Which of 9 crystals that contain germanium has an elastic constant C33 of 122.6 GPa (tolerance 7.0 GPa)? Candidates are evaluated sequentially with SevenNet-0 in SevenNet. From earlier calculations, the candidates have the following mean nearest-neighbour distances:

```
candidate           mean nearest-neighbour distance (Å)
PdIrGe (P4/nmm)                                  2.4315
Zr4ZnGeC2 (P-6m2)                                2.4697
Ge2SnN4 (R3m)                                    2.0042
LaNbGe3 (P6_3/mmc)                               2.6988
Sr2ZrGeS6 (P-3m1)                                2.5629
Ti2MoGe2 (P4/mbm)                                2.5725
Zn3GeO4 (P3m1)                                   2.0047
Sc2AgGeN4 (P-6m2)                                2.0494
GePb3Se4 (P4/mmm)                                2.9799
```

The selection is guided by earlier results for crystals that contain germanium: in these, the elastic constant C33 mostly falls as the mean nearest-neighbour distance rises. For Ge2SnN4, the first candidate, the calculated elastic constant C33 is 338.0 GPa. Since the result is too high, the next candidate has a larger mean nearest-neighbour distance. GePb3Se4, with 2.9799 Å, gives 108.0 GPa. The last value lies below the target. Moving to a smaller mean nearest-neighbour distance, LaNbGe3 (2.6988 Å) is calculated, and 121.7 GPa is obtained. The target of 122.6 GPa is met by LaNbGe3, with 121.7 GPa, after three runs in total.